Calculations with SevenNet-0 in SevenNet 0.13.0 were run one candidate at a time to find which of 9 crystals of space group C2/m gives a shear modulus of 80.1 GPa within 2.0 GPa. Earlier calculations had given the following values of volume per atom for the candidates.

| candidate | volume per atom (Å³) |
|---|---|
| SrCa4O5 | 14.8 |
| TiTa2Al9 | 16.0 |
| ZrHfCo4Si4 | 13.5 |
| Co2PdPt | 13.5 |
| Hf2TiWC4 | 11.4 |
| HfZn3Al2Ga | 18.3 |
| Rb2CuAuO2 | 26.0 |
| Zr2Nb3N5 | 11.6 |
| LaTaFe4Si4 | 14.4 |

Earlier results for crystals of space group C2/m showed that those with a larger volume per atom mostly had a lower shear modulus. This trend was used to choose the next candidate.

A first calculation for ZrHfCo4Si4 returned 55.1 GPa.

To bring the value up, a smaller volume per atom was needed. Hf2TiWC4, at 11.4 Å³, was calculated and returned 114.0 GPa.

The value was above the target. Zr2Nb3N5 followed, with a larger volume per atom of 11.6 Å³, and yielded 80.2 GPa.

The requirement was met, and no further crystals were examined.